This section searches 10 crystals that contain zinc for a band gap of 2.026 eV within 0.100 eV. Each candidate is calculated in turn with HSE06 in VASP 6.6.1. The crystal structures come from an earlier relaxation with PBEsol.

The table below lists the known mean atomic mass of every candidate.

| candidate | structure | mean atomic mass (u) |
|---|---|---|
| MgHf2ZnO6 | R3 | 54.3 |
| Sr2ZnN2 | I4/mmm | 53.7 |
| ZnPbTe2 | P-4m2 | 131.9 |
| ZnS | R3m | 48.7 |
| Zn2HgTeS2 | P3m1 | 87.2 |
| Ca3ZnO4 | Pm-3m | 31.2 |
| Ta2ZnCd3N6 | C2/m | 70.7 |
| Ba2ZnN2 | I4/mmm | 73.6 |
| Mg3ZnTe4 | Cm | 81.1 |
| ZnS | P6_3mc | 48.7 |

For crystals that contain zinc, earlier results link a higher mean atomic mass to a mostly smaller band gap, and the search relies on this link. We calculate ZnS (P6_3mc) first and obtain 3.508 eV. Since the result is too high, the next candidate has a higher mean atomic mass. We choose Ba2ZnN2 (73.6 u) and obtain 1.156 eV. From a linear estimate through the last two results, the target lies at a mean atomic mass of about 64.4 u. The closest remaining crystal, Ta2ZnCd3N6 (70.7 u), gives 1.986 eV. The value lies within the tolerance, so this is the crystal in question and no further candidates need checking.